For Na2S (antifluorite), the biaxial strain in the (001) plane is varied until the volume per atom lies within 0.06 Å³ of 23.28 Å³. The volume per atom at each setting is calculated with PBEsol in ABINIT 10.8.3. Runs are available only at -2, -1, 0, +1 and +2 %.

A first calculation at 0 % yields 22.93 Å³. Because stretching a crystal usually gives it more volume, a value that is too low calls for a move toward +1 %. That run gives 23.25 Å³. The value falls inside the tolerance, and the search ends here.